### Adjusting biaxial strain in the (010) plane to reach a target volume per atom for VWSi2 (Pmm2)

The aim here is to find the biaxial strain in the (010) plane for which VWSi2 (Pmm2) has a volume per atom of 13.87 Å³, to within 0.02 Å³. Calculations were carried out with UPET at the PET-OMAD-S level. Runs are available at 0, +1.2, +2.4 and +3.6 % and at no other settings.

Starting at +3.6 %, we obtain 14.14 Å³.

The current value is too high. As stretching a crystal usually gives it more volume, the appropriate next setting is +1.2 %, and this yields 13.87 Å³. With the target of 13.87 Å³ now matched within the tolerance, the search ends after two runs.